The volume per atom of Si4Ge3Pb2C3 (P3m1) as a function of pressure

For Si4Ge3Pb2C3 (P3m1) I wanted the pressure at which the volume per atom reaches 18.024 Å³, within 0.020 Å³. I searched for it with rev-vdW-DF2 calculations in VASP. Runs can be done at 0, 0.5, 1 and 1.5 GPa and at no other setting.

At 1.5 GPa, the first run gave 17.641 Å³. The value so far is too low. Since pressure lowers the volume per atom, I moved to 0.5 GPa, which gave 17.882 Å³. Following a straight line through the last two runs leads to about -0.09 GPa. The nearest available setting, 0 GPa, gave 18.011 Å³. Since this lies within the tolerance, no further runs were needed. The search took three runs in total.